The task is to find the biaxial strain in the (0001) plane that brings the maximum zone-centre phonon frequency without LO shift of LaGa2 (P6/mmm) to 242.7 cm⁻¹. A deviation of up to 2.0 cm⁻¹ is accepted. We use PBEsol in GPAW. The calculations can be done at -1.5, -0.75, 0, +0.75 and +1.5 % only.

The first run, at 0 %, gives 249.0 cm⁻¹.

This value is too high. With only one run, the direction is open. A second run at +1.5 % gives 234.0 cm⁻¹.

The last two runs suggest, on a straight line, about +0.63 %. So the next run is at +0.75 %, the nearest setting. It gives 241.4 cm⁻¹.

This meets the target of 242.7 cm⁻¹ within the tolerance. The search ends after three runs.